**Search for the share of Ge replaced by Si that gives Ge (diamond) the wanted volume per atom**

Calculations with PBEsol (GPAW) were used to establish which share of Ge replaced by Si brings the volume per atom of Ge (diamond) to 23.04 Å³, with a tolerance of 0.10 Å³. Only the settings 0, 37.5, 50, 87.5 and 100 % were accessible in the calculations.

Starting at 37.5 %, the calculation yields 21.81 Å³.

A second run at 50 % is needed, since the first value lies below the target and says nothing about the direction. It returns 21.46 Å³.

Reversing direction after the last step, the calculation at 0 % gives 23.01 Å³.

The result meets the target of 23.04 Å³ within the tolerance, which ends the search.